Target: band gap of AlBN2 (P3m1) equal to 4.805 eV within 0.040 eV, varying share of Al replaced by Ga. Method HSE06@PBE, code GPAW 26.7.0. The structures had been relaxed with PBEsol beforehand. There are no runs outside 0, 33.3, 66.7 and 100 %, so intermediate settings cannot be checked.

At 0 % the result is 5.543 eV. Result of the first run is too high, and it was taken at the outermost setting. The search therefore continues on the only side left, with 33.3 %, giving 5.348 eV. The change was in the right direction but too small. A run at 66.7 % gives 5.141 eV. Continuing in the same direction to 100 % gives 4.810 eV. This meets the target within the tolerance. Total: four runs.